## Determination of the share of B replaced by C at which Nb3B2 (P4/mbm) attains a specified lattice parameter c

A value of the share of B replaced by C is sought for which Nb3B2 (P4/mbm) has a lattice parameter c of 3.286 Å, within 0.002 Å. The lattice parameter c is calculated with r2SCAN using VASP 6.6.1. Calculations are available only at the settings 0, 25, 50, 75 and 100 %.

At 50 %, a value of 3.281 Å is obtained. The value is below the target, and the direction of change is not yet known, so 25 % is tried next. It gives 3.289 Å. Between the neighbouring settings 25 % and 50 % no further setting is available, and the target of 3.286 Å falls between their results. Neither result is within the tolerance. The best approximation is 3.289 Å, obtained at 25 %. By interpolation along a straight line, the target would be reached at about 34 %.